Finding the strain along [001] under uniaxial stress that gives HfV3Si8 (Amm2) a chosen uniaxial stress

For HfV3Si8 (Amm2), I searched for the strain along [001] under uniaxial stress that gives a uniaxial stress of -0.8 GPa within 0.2 GPa, using calculations with PBE in CP2K. My calculations are limited to the settings -1.5, -0.75, +0.75 and +1.5 %.

My first run, at -1.5 %, gave -1.4 GPa. Because more stretching needs more tensile stress, and my value was too low, I tried -0.75 % next and obtained -0.7 GPa. That is close enough to the target of -0.8 GPa, and the search ended after two runs.